**Strain along [001] under uniaxial stress required for a given transverse strain of CuO (P4_2/mmc)**

The target is a transverse strain of 0.4 % ± 0.1 % for CuO (P4_2/mmc). The strain along [001] under uniaxial stress is varied, and each setting is evaluated with PET-OMAD-S in UPET. Of all conceivable settings, runs are possible only at -1.5, -0.75, +0.75 and +1.5 %.

The first run, at +1.5 %, gave -0.7 %. As the result is too low and a crystal that is stretched in one direction usually shrinks across it, the search was moved accordingly. With -0.75 %, 0.4 % was obtained. The required value of 0.4 % is reproduced within the tolerance. No further settings were tried.